The aim is to find, among 13 crystals that contain indium, a crystal with a volume per atom of 11.3 Å³, to within 0.7 Å³. Each candidate is calculated in turn with PBE in VASP 6.6.1. The mean atomic mass is already known for each candidate, as listed below.

```
candidate            mean atomic mass (u)
AlIn3 (I4/mmm)                       92.9
Al5Ga4In2BP12 (P1)                   42.7
InP2N3 (P-3m1)                       36.5
InCdTe2 (I4/mcm)                    120.6
ScIn2Se2 (P-6m2)                     86.5
Zn2InO (P-6m2)                       65.4
InWTe3 (R32)                        136.3
Ga3In2As3 (P3m1)                     82.9
Al2InAs3 (I-4m2)                     65.6
AlIn2Sb2As (P6/mmm)                  95.8
TaInS3 (I4/mcm)                      78.4
InSb (P6/mmm)                       118.3
InPd2 (fluorite)                    109.2
```

Earlier results for crystals that contain indium show that those with a higher mean atomic mass mostly have a larger volume per atom. I use this to guide the choice. First, ScIn2Se2: 27.3 Å³. That is too high, so I turn to a crystal with a lower mean atomic mass: InP2N3, at 36.5 u. It gives 11.5 Å³. This crystal fits the requirement. Search complete.